Setting the in-plane stress of RuMoN2 (Cmc2_1) through the biaxial strain in the (001) plane

At which biaxial strain in the (001) plane does the in-plane stress of RuMoN2 (Cmc2_1) reach 4.13 GPa, within 0.60 GPa? Answered by PBE calculations in VASP. Settings other than -2, -1, +1 and +2 % cannot be run.

Run 1, at +1 %, gives 2.56 GPa. Because more stretching needs more tensile stress and the current value is too low, +2 % is tried next. It gives 3.98 GPa. This lies within tolerance. No further runs are needed.